Using the unnamed code with LDA, we calculate the substitution energy of 10 boron-doped crystals one by one until one comes to 0.885 eV, within 0.070 eV.

The table lists the distance to the site's neighbours for each candidate, taken from earlier calculations.

| candidate | crystal structure | defect | mean distance to neighbours (Å) |
|---|---|---|---|
| Si4Ge3C | Cm | B-doped, cell of 32 atoms | 2.0660 |
| TiWC2 | R-3m | B-doped, cell of 52 atoms | 2.1715 |
| Hf4CN2 | I4/mmm | B-doped, cell of 35 atoms | 2.2961 |
| TaCr3CN3 | P3m1 | B-doped, cell of 32 atoms | 2.1570 |
| SiSn | Cm | B-doped, cell of 32 atoms | 2.2444 |
| Al5Ag | P2/m | B-doped, cell of 36 atoms | 2.7849 |
| Ti5WC6 | C2/m | B-doped, cell of 36 atoms | 2.1724 |
| HfTa2C3 | Immm | B-doped, −1.5% biaxial strain in the (001) plane, cell of 30 atoms | 2.2377 |
| Nb2CN | P-6m2 | B-doped, cell of 48 atoms | 2.2407 |
| Ti4VCrC4 | C2/m | B-doped, cell of 30 atoms | 2.0930 |

Among boron-doped crystals, a larger distance to the site's neighbours has mostly gone with a higher substitution energy in earlier results, and the search uses this as a guide.

Starting with B-doped HfTa2C3, we obtain 0.464 eV.

The result falls short of the target. We move to a larger distance to the site's neighbours and take B-doped Hf4CN2 (2.2961 Å), which yields 3.316 eV.

A linear estimate from the last two results gives a distance to the site's neighbours of about 2.2463 Å. The closest remaining candidate is B-doped SiSn, at 2.2444 Å, which yields 0.881 eV.

With this, the crystal that was looked for is found.